# Finding the pressure that gives Ta (bcc) a target density

At which pressure does the density of Ta (bcc) reach 17.5 g/cm³, within 0.1 g/cm³? Answered by AM05 calculations in VASP. Settings other than 0, 5, 10 and 20 GPa cannot be run.

First run at 0 GPa: 17.1 g/cm³.

The result so far is too low, and pressure raises the density. 10 GPa is therefore next and gives 17.8 g/cm³.

A straight line through the last two results points to about 5.7 GPa. 5 GPa is the nearest setting and gives 17.5 g/cm³.

This is within tolerance, and the search ends after three runs.